Finding the pressure that gives Pt (fcc) a target Drude plasma energy

The aim of this search is to find the pressure at which the Drude plasma energy of Pt (fcc) reaches 8.66 eV, within 0.01 eV. Each run is a PBE calculation in Quantum ESPRESSO 7.5. Only the settings 0, 1.5, 3, 4.5 and 6 GPa can be computed.

The starting point is 0 GPa, and the result there is 8.50 eV. With the first run at the edge of the available settings already too low, the search can only continue in one direction. It proceeds to 3 GPa, where the result is 8.61 eV.

A straight line through the last two runs reaches the target at about 4.4 GPa. The nearest available setting is 4.5 GPa, which gives 8.66 eV. The search is complete after three runs, because this value is within the tolerance.